For 12 crystals of space group P3m1 that contain nitrogen, the shear modulus is computed candidate by candidate with GFN1-xTB in tblite 0.8.0 until one reaches 34.86 GPa within 5.00 GPa.

From earlier calculations, the candidates have the following mean nearest-neighbour distances:

```json
[
  {"candidate": "GaB3As2N2", "mean nearest-neighbour distance (Å)": 1.86},
  {"candidate": "Ga2In3AsN6", "mean nearest-neighbour distance (Å)": 2.07},
  {"candidate": "Al2Ga4As5N", "mean nearest-neighbour distance (Å)": 2.35},
  {"candidate": "Al4Ga2As5N", "mean nearest-neighbour distance (Å)": 2.31},
  {"candidate": "Ga6As5N", "mean nearest-neighbour distance (Å)": 2.38},
  {"candidate": "B8P7N", "mean nearest-neighbour distance (Å)": 1.86},
  {"candidate": "HfV5CN5", "mean nearest-neighbour distance (Å)": 2.02},
  {"candidate": "AlIn3P3N", "mean nearest-neighbour distance (Å)": 2.39},
  {"candidate": "Ga3InAsN3", "mean nearest-neighbour distance (Å)": 2.11},
  {"candidate": "Al2Ga6As7N", "mean nearest-neighbour distance (Å)": 2.37},
  {"candidate": "HfTi5CN5", "mean nearest-neighbour distance (Å)": 2.09},
  {"candidate": "B3P2N", "mean nearest-neighbour distance (Å)": 1.79}
]
```

Earlier results for crystals of space group P3m1 that contain nitrogen show that a larger mean nearest-neighbour distance mostly accompanies a lower shear modulus. This trend guides the choice of candidates.

For HfV5CN5, the first candidate, the calculated shear modulus is 75.51 GPa. Since the result is too high, the next candidate has a larger mean nearest-neighbour distance. Ga3InAsN3, with 2.11 Å, gives 30.72 GPa. The crystal therefore matches the target of 34.86 GPa within tolerance, after two runs.